Selecting among crystals of four elements by Debye temperature

We look for a crystal with a Debye temperature of 343 K, within 10 K, among 12 crystals of four elements. Candidates are calculated one at a time with SevenNet-0, using SevenNet. Each candidate's mean atomic mass is already available and is shown in the table below.

| candidate | structure | mean atomic mass (u) |
|---|---|---|
| CoNiSiGe | Pmc2_1 | 54.59 |
| Sc2TaNbO8 | P2 | 40.98 |
| Nb3Mo2CN4 | Amm2 | 53.87 |
| YAgSeO | R3m | 72.94 |
| ZrHfWMo3 | R3m | 123.57 |
| AlB4As4N | R3m | 38.39 |
| Ta2NbVN4 | Amm2 | 70.22 |
| Bi4AsIO4 | C2/m | 110.17 |
| SrAgSCl | P4/nmm | 65.75 |
| Ca8Bi3SbO2 | Amm2 | 78.67 |
| LiHfFeO4 | I-4m2 | 43.61 |
| Ga3InSb2P2 | Cm | 78.68 |

The selection is guided by a trend seen in earlier results for crystals of four elements: a higher mean atomic mass mostly comes with a lower Debye temperature.

First, Bi4AsIO4 is calculated, giving 203 K. This is too low, so the next candidate has a lower mean atomic mass: Ga3InSb2P2, whose mean atomic mass is 78.68 u. It gives 216 K. That is too low. A candidate with a lower mean atomic mass is needed, so CoNiSiGe (54.59 u) comes next and gives 349 K. With this result, the search for a crystal near 343 K is complete.